The question here is which strain along [0001] under uniaxial stress brings the density of Ti3AlC2 (P6_3/mmc) to 4.38 g/cm³ within 0.01 g/cm³. It is answered with PBEsol calculations in Quantum ESPRESSO 7.5. The choice is limited to -1.5, 0, +1.5 and +3 %, because runs were possible only at these settings.

The first run, at 0 %, gives 4.33 g/cm³.

Up to this point the value was too low. It is known that stretching a crystal usually lowers its density, so the search moved to -1.5 % and obtained 4.38 g/cm³. This is within the tolerance, so the search ended after two runs.